Searching crystals of space group F-43m that contain cobalt for a wanted mean nearest-neighbour distance

Task: which of 9 crystals of space group F-43m that contain cobalt has a mean nearest-neighbour distance of 2.527 Å, within 0.010 Å? We calculate the mean nearest-neighbour distance with LDA in SIESTA 5.4.2, one candidate at a time. Each candidate has a known mean atomic mass. You find it in the following table.

```
candidate   mean atomic mass (u)
LiCoIrSi                      72
Co4NiCuS8                     44
InCoCuPd                      86
LiScCo4Se8                    66
LiInCo4Se8                    71
Mn2CoSb                       73
InCoCuAu                     109
LiAlCo4Se8                    64
Mn2CoGe                       60
```

Which candidate comes next? For crystals of space group F-43m that contain cobalt, earlier results help. A higher mean atomic mass there mostly means a larger mean nearest-neighbour distance.

The first candidate is LiCoIrSi. The calculation gives 2.411 Å. Too low. We move to a higher mean atomic mass and choose InCoCuPd, whose mean atomic mass is 86 u. The result is 2.602 Å. The result is too high. Next comes a crystal with a lower mean atomic mass. We take Mn2CoSb (73 u) and get 2.539 Å. The search ends here without a match. From the results so far and the search rule, the wanted crystal should have a mean atomic mass between 72 u and 73 u. No untried candidate lies in that range. The closest result was for Mn2CoSb, with 2.539 Å.